# Locating the pressure at which KSnI3 (cubic perovskite) attains a given mean nearest-neighbour distance

Using VASP 6.6.1 with r2SCAN, we determine the pressure at which the mean nearest-neighbour distance of KSnI3 (cubic perovskite) comes to 3.2587 Å, allowing a tolerance of 0.0100 Å. Runs are limited to 0, 2, 4, 6 and 8 GPa, and no intermediate settings are available.

At 4 GPa, the starting point, the result is 3.1843 Å.

Physically, pressure usually brings the atoms closer together. As the value so far is too low, the next run was made with 0 GPa, which yields 3.3662 Å.

A linear estimate from the last two results places the target near 2.4 GPa. We therefore run at 2 GPa, the closest available setting, and obtain 3.2565 Å.

This lies within the tolerance, and the search is complete after three runs in total.